Here we search for the biaxial strain in the (110) plane that brings the volume per atom of SiGe (zinc blende) to 21.0 Å³, to within 0.1 Å³. Each trial is a calculation with Tersoff in LAMMPS. Only -1, 0, +1 and +2 % are available as settings for the runs, and any answer must be chosen from among them.

We begin with a first run at 0 %, which gives 21.3 Å³. Because the current value is too high, we need to push it the other way. Here a basic physical fact helps: stretching a crystal usually gives it more volume. Following it, we choose -1 % and obtain 21.0 Å³. This is close enough to 21.0 Å³ to count as a match, so no further runs are needed. In total we made two runs.